**Choice of pressure for a set mean nearest-neighbour distance of Ba2SrTi3O9 (Cmmm)**

The question is at which pressure the mean nearest-neighbour distance of Ba2SrTi3O9 (Cmmm) reaches 2.114 Å, within 0.003 Å. Calculations with r2SCAN in VASP answer it. Runs are available only at the following settings: 0, 4, 8, 12 and 16 GPa.

Starting at 0 GPa gives a value of 2.142 Å.

The value so far is too high. It is known that pressure usually brings the atoms closer together. The next setting is chosen on the side this points to. That setting is 4 GPa. It gives 2.128 Å.

A straight line through the last two runs reaches the target at about 8.0 GPa. The nearest available setting is 8 GPa. It gives 2.114 Å.

This lies within the tolerance, and the search ends.